Matching a wanted density among crystals of four elements

We look among 13 crystals of four elements for a density of 2.754 g/cm³, within 0.300 g/cm³. The density is computed for a single candidate at a time, using SevenNet-l3i5 in SevenNet. The table below gives the mean atomic mass of each candidate, which is known in advance.

| candidate | structure | mean atomic mass (u) |
|---|---|---|
| AlGaInN3 | I4mm | 42 |
| MgCrPCl | Pmm2 | 36 |
| Si2CSO | Cc | 23 |
| LaLuTi2O6 | I-42m | 51 |
| LaNb2InO7 | I-4m2 | 50 |
| ZrTi2V2N5 | Immm | 36 |
| HfCoNi2Si4 | Pm | 58 |
| WSi2PbO8 | Pmmm | 48 |
| ScPb2SbO6 | P4/mmm | 68 |
| Cu2HgSnTe4 | Aem2 | 120 |
| ZrSnPb2O6 | Fm-3m | 72 |
| TaWSi3Ge | P4mm | 87 |
| Hf2NbPb3O9 | P4/mmm | 81 |

Among crystals of four elements, a higher mean atomic mass mostly goes with a higher density, according to earlier results. The search uses this to pick the next candidate.

We start with ScPb2SbO6. The result is 8.176 g/cm³. That is too high. So the next crystal should have a lower mean atomic mass. We pick Si2CSO, with 23 u. It gives 2.350 g/cm³. That is too low. So the next crystal should have a higher mean atomic mass. We pick MgCrPCl, with 36 u. It gives 2.586 g/cm³. So the search has found its crystal. It took three runs.